**Finding the thickness of a hydrogen-capped film with (110) faces that gives SiGe (zinc blende) the wanted ionisation energy**

Target for SiGe (zinc blende): an ionisation energy of 4.442 eV, within 0.010 eV. I change the thickness of a hydrogen-capped film with (110) faces and calculate each setting with PBE in GPAW. My runs have to be done at one of 4, 9.9, 15.9 and 21.8 Å.

Starting at 4 Å, I get 5.037 eV.

My starting point was already at the end of the range, and the result there was too high. That leaves only one direction to go, so the next run was 9.9 Å, which gave 4.553 eV.

Closer, but not there yet. Going further in the same direction, 15.9 Å gives 4.471 eV.

Still short of the target after a step the right way. I tried 21.8 Å, further on: 4.445 eV.

Close enough to 4.442 eV. Search done.